At which biaxial strain in the (11-20) plane does the maximum atomic spin moment of MnAlFe2 (Heusler) reach 1.926 μB, within 0.007 μB? Calculations with LDA in VASP answer this. Only the values -2, -1, 0, +1 and +2 % can be sampled in the calculations.

The starting point is 0 %. It gives 1.963 μB. Too high so far. To find the direction, a second run is made at +2 %, giving 2.020 μB. A straight line through the last two runs reaches the target at about -1.3 %. The nearest available setting is -1 %, which gives 1.928 μB. This meets the target of 1.926 μB within the tolerance. The search ends.